### Determination of the biaxial strain in the (0001) plane at which CuRhO2 (R-3m) attains a target density

The question addressed here was at which biaxial strain in the (0001) plane the density of CuRhO2 (R-3m) would equal 6.964 g/cm³ to within 0.010 g/cm³. It was answered with PBEsol calculations in GPAW. The grid of settings comprised -0.8, 0, +0.8 and +1.6 % only.

Starting at 0 %, we obtained 7.032 g/cm³.

The value obtained so far was too high. Since stretching a crystal usually lowers its density, the next run used +0.8 %, which gave 6.966 g/cm³. This was within the tolerance, and the search ended.